Among 13 zinc vacancies, one with a defect formation energy of 5.923 eV is sought. The tolerance is 0.200 eV. Candidates are calculated one after another with PBEsol in VASP 6.6.1.

The table shows the outward shift of the neighbours for each candidate. These values were obtained in earlier calculations.

```
candidate   crystal structure                                                                  defect  mean outward shift of neighbours (Å)
Zn3AlInO6                 R3m                              Zn vacancy (site 2 of 3), cell of 32 atoms                                   0.3
V2ZnO6                     C2                                            Zn vacancy, cell of 35 atoms                                   0.2
ZnCdHgSe3                Imm2                                            Zn vacancy, cell of 29 atoms                                  −0.1
ZnBe3SeO3                  Pm                                            Zn vacancy, cell of 31 atoms                                   0.1
HfZn2GeO6                  R3                              Zn vacancy (site 2 of 2), cell of 39 atoms                                   0.2
MgZnO2                   P3m1  Zn vacancy, −4.5% biaxial strain in the (0001) plane, cell of 35 atoms                                   0.2
CaZn2Sb2                P-3m1                                            Zn vacancy, cell of 29 atoms                                  −0.1
Zn5CdS6                  P3m1                              Zn vacancy (site 3 of 5), cell of 35 atoms                                  −0.1
MgZn2CdS4                P3m1                              Zn vacancy (site 1 of 2), cell of 31 atoms                                   0.0
ZnSb2O6              P4_2/mnm                                            Zn vacancy, cell of 35 atoms                                   0.0
Zn5CdO6                    R3                              Zn vacancy (site 1 of 3), cell of 23 atoms                                   0.2
ZnSiO3                    R32                                            Zn vacancy, cell of 39 atoms                                   0.0
Zn3Cd3SeS5               P3m1                     Zn vacancy (next to 3 S and 1 Se), cell of 35 atoms                                   0.0
```

Within zinc vacancies, the defect formation energy is mostly higher where the outward shift of the neighbours is larger. This rule from earlier results directs the search.

The first candidate is the Zn vacancy in MgZn2CdS4. Its defect formation energy comes out as 4.174 eV. This result is too low. A crystal with a larger outward shift of the neighbours is therefore next. This is the Zn vacancy in ZnBe3SeO3, with an outward shift of the neighbours of 0.1 Å. It gives 0.986 eV. The value for the Zn vacancy in ZnBe3SeO3 moved away from the target. This shows that the outward shift of the neighbours is only part of the picture. The search proceeds. Since the value lies below the target, we turn to the Zn vacancy in Zn3AlInO6, whose outward shift of the neighbours is larger at 0.3 Å. It gives 5.779 eV. The target of 5.923 eV is reached within the tolerance. This crystal is the answer, found after three runs.